Search over biaxial strain in its plane for a chosen ionisation energy of CdPbBr4 (single layer)

This section looks for the biaxial strain in its plane that gives CdPbBr4 (single layer) an ionisation energy of 7.359 eV, within 0.004 eV. All runs use HSE06 in VASP. Before these calculations, all structures were relaxed with PBEsol. Calculations are available only at -0.5, 0, +0.5 and +1 %.

The search starts at 0 %. The result is 7.330 eV. This value is too low. One run does not show which way to go. A second run is therefore made at +1 %. It gives 7.387 eV. The straight line through the last two points gives +0.51 %. The nearest possible setting is +0.5 %. There the value is 7.358 eV. The result matches the target of 7.359 eV within the tolerance. No further run is needed.